# Finding the biaxial strain in the (0001) plane that gives GdInN2 (R-3m) a target volume per atom

We determine the biaxial strain in the (0001) plane at which the volume per atom of GdInN2 (R-3m) reaches 14.48 Å³ within 0.03 Å³, using PET-OMat-S calculations in UPET. Within this study, simulations are restricted to 0, +1, +2 and +3 %.

At 0 %, the initial calculation yields 14.26 Å³.

Physical reasoning sets the next step: stretching a crystal usually gives it more volume. As the value is too low, the search continues at +1 % and obtains 14.46 Å³. Since this matches the target of 14.48 Å³ within the tolerance, no further runs are needed.